# Finding a crystal with a given mean nearest-neighbour distance among crystals of space group P-6m2

We are looking for a crystal among 10 crystals of space group P-6m2 whose mean nearest-neighbour distance is 2.501 Å to within 0.020 Å. The mean nearest-neighbour distance is calculated for one candidate after another, using PBE in GPAW. The mean atomic mass is already known for every candidate and is listed in the table below.

| candidate | mean atomic mass (u) |
|---|---|
| KHfAsCl2 | 72.68 |
| AlCu2Ag | 65.49 |
| AlCo6W | 70.55 |
| WMo3N4 | 65.96 |
| GaIr2Sb | 143.98 |
| HfGeN2 | 69.78 |
| Ba2Sn2Te3Se3 | 113.18 |
| InCd3As2P | 90.41 |
| Zn2TeSe | 84.33 |
| NbNi6Mo | 67.63 |

For crystals of space group P-6m2, earlier results show that the mean atomic mass and the mean nearest-neighbour distance mostly rise together, so that a higher mean atomic mass goes with a larger mean nearest-neighbour distance. We used this trend to pick the next candidate.

1. We start with HfGeN2. Its mean nearest-neighbour distance is 2.292 Å.
2. Since we are below the target, we look for a higher mean atomic mass. For InCd3As2P it is 90.41 u, and the result is 2.685 Å.
3. A straight line through the last two results puts the target at a mean atomic mass of about 80.75 u. Of the candidates left, Zn2TeSe comes nearest, with 84.33 u, and it gives 2.759 Å.
4. Against the rule of thumb, Zn2TeSe takes us further from the target. The mean atomic mass is clearly not the whole story, but the search goes on. We need to bring the value down, so the next crystal should have a lower mean atomic mass. We pick AlCo6W (70.55 u) and get 2.502 Å.

With this result the crystal meets the requirement, and the search stops.